## Searching crystals of 5 elements for a given effective electron mass

We have 13 crystals of 5 elements and want the one whose effective electron mass is 0.363 mₑ, give or take 0.030 mₑ. Using r2SCAN in VASP, we compute the effective electron mass candidate by candidate. The crystal structures had been relaxed beforehand, using PBEsol. Earlier calculations give us the band gap of every candidate, listed below.

```
candidate	structure	band gap (eV)
HfZnGeSnO6	R3	2.29
ZrHfGeSnO8	Pmmm	1.91
Mg2ZnCdSO3	Pm	1.23
Au2SeC2SN2	Pm	2.01
BaSrZrTiO6	F-43m	2.85
Mg2Cd2HgSe4S	Pm	0.94
BaSrZrHfO6	Pmmm	3.99
K2Li8NbSbO10	P1	4.27
NaLiTa2Ge2O10	C2	3.97
BaMgZrHfO6	Pmmm	2.71
BaCaZrHfO6	Pmmm	3.98
Mg2ZnCdS2O2	Pm	1.86
Ba2Sr2Mg2P3Cl3	Cm	0.31
```

Among crystals of 5 elements, a larger band gap mostly goes with a larger effective electron mass, according to earlier results. That helps us pick the next candidate.

The first candidate, Au2SeC2SN2, comes out at 1.132 mₑ. The value is too high. Going to a smaller band gap, the next candidate is Ba2Sr2Mg2P3Cl3 at 0.31 eV, giving 0.300 mₑ. That is too low, so next we take a crystal with a larger band gap: Mg2Cd2HgSe4S, whose band gap is 0.94 eV. It gives 0.124 mₑ. Mg2Cd2HgSe4S does not follow the rule of thumb, as its result lies further from the target. So the band gap alone does not settle it, and we continue. Since the result is below the target, we pick ZrHfGeSnO8, with a larger band gap of 1.91 eV. Result: 0.359 mₑ. This is the crystal we were looking for, found after four runs.